# Screening crystals of three elements by band gap

Which of 11 crystals of three elements has a band gap of 1.271 eV, within 0.200 eV? The band gap is calculated with PBE0+D3(BJ)-ATM in the unnamed code, one candidate at a time. For the record, PBE was used to relax the crystal structures before these values were calculated. Here is the mean atomic mass of every candidate, which is known beforehand.

```
candidate  structure  mean atomic mass (u)
AlCuSe2        I-42d                  62.1
TiSe2O6       P2_1/c                  33.5
ScInN2         Fd-3m                  46.9
Si4SnC5          R3m                  29.1
In5AsP4          R3m                  77.3
GeSe2O6       P2_1/c                  36.3
ZnHg4S5          R3m                 102.8
TiZnO3          C2/m                  32.2
LaPO4       I4_1/amd                  39.0
Ge3SnC4         C2/m                  48.1
Na3AuI4         R-3m                  96.7
```

For crystals of three elements, earlier data suggest the mean atomic mass and the band gap mostly move in opposite directions: a higher mean atomic mass usually means a smaller band gap. This steers the search.

We start with ScInN2. Its band gap comes out at 3.394 eV. Too high, so the next pick has a higher mean atomic mass. That is In5AsP4, at 77.3 u, and it comes out at 1.439 eV. This crystal fits the target, and the search ends here.